### Screening of crystals that contain indium for a chosen value of the bulk modulus

This search targets a bulk modulus of 53.0 GPa (within 5.0 GPa) among 12 crystals that contain indium. I calculate candidates one by one with PET-OMat-S in UPET. The table gives the formation energy of every candidate, as obtained in earlier calculations.

```
candidate            formation energy (eV/atom)
Al3InN4 (P-43m)                         -1.0158
AlIn5P6 (Pmm2)                          -0.2924
Sc3InN4 (R-3m)                          -1.3935
AlGaIn4As2P4 (C222)                     -0.2968
InAuSn2 (P-3m1)                         -0.0651
CaAlIn (P-4m2)                          -0.3357
AlGa2In3P6 (Pm)                         -0.3425
In4Au3Sn2 (P-3m1)                       -0.2165
In3AsP2 (Pmm2)                          -0.2273
Ga6In6Sb2AsP9 (Pm)                      -0.2446
Mn2Al3InCo2 (Fmmm)                      -0.1721
Y2AlInN4 (P3m1)                         -1.0027
```

For crystals that contain indium, earlier results indicate that the bulk modulus is mostly lower where the formation energy is higher. This guides my choice.

InAuSn2 is calculated first and gives 29.5 GPa. With the result below the target, I move to Ga6In6Sb2AsP9, whose formation energy of -0.2446 eV/atom is lower. The calculation gives 58.4 GPa. Following a straight line through the last two results, the target should lie near a formation energy of -0.2111 eV/atom. The closest remaining candidate, In4Au3Sn2 at -0.2165 eV/atom, gives 44.0 GPa. The result falls short of the target. I therefore choose In3AsP2, whose formation energy is lower at -0.2273 eV/atom, and obtain 54.1 GPa. The value agrees with 53.0 GPa within the tolerance, so this crystal is the answer to the search.